Solving for the strain along [0001] under uniaxial stress at which CaLi2SiO4 (P3_121) reaches a target mean nearest-neighbour distance

The target is a mean nearest-neighbour distance of 1.792 Å for CaLi2SiO4 (P3_121), within 0.001 Å. The setting to vary is the strain along [0001] under uniaxial stress. Each run uses rigid-ion Morse in LAMMPS. The available settings are -1.2, 0, +1.2 and +2.4 %. No others can be used.

At 0 %, the first run yields 1.787 Å.

The value so far is too low. We know that stretching a crystal usually moves its atoms apart. The next setting is therefore +2.4 %. It gives 1.792 Å. The result is close enough to 1.792 Å. No further run is needed.